My aim was a crystal with a net spin moment per atom of 1.229 μB, within 0.060 μB, chosen from 11 crystals that contain cobalt. I calculated each candidate's net spin moment per atom in turn with LDA in Quantum ESPRESSO 7.5. I used crystal structures that had already been relaxed with PBEsol. I started from earlier calculations, which provide the density of states near the Fermi level of every candidate, as listed below.

```
candidate         DOS within 0.2 eV of the Fermi level (states/eV per atom)
Co2NiCu (R3m)                                                           0.9
CdCoO2 (P3m1)                                                           0.9
CoPd (P4/mmm)                                                           1.3
CoCuAgSn (F-43m)                                                        0.7
FeCoB2 (I-4m2)                                                          0.6
ScZrMnCo (P4mm)                                                         0.9
Ti2Co (I4/mmm)                                                          0.9
Mn2Co3Pt3 (Pmm2)                                                        1.5
MnCo (CsCl type)                                                        1.1
FeCo2Ni (I4/mmm)                                                        1.0
Co3Cu (P4/mmm)                                                          1.1
```

In earlier results for crystals that contain cobalt, a higher density of states near the Fermi level is mostly paired with a larger net spin moment per atom. I used that pattern to decide which candidate to try. The first candidate is Ti2Co, and its net spin moment per atom comes out as 0.000 μB. That is too low, so next comes a crystal with a higher density of states near the Fermi level: Mn2Co3Pt3, with 1.5 states/eV per atom. It gives 1.259 μB. So this is the crystal the search was meant to find.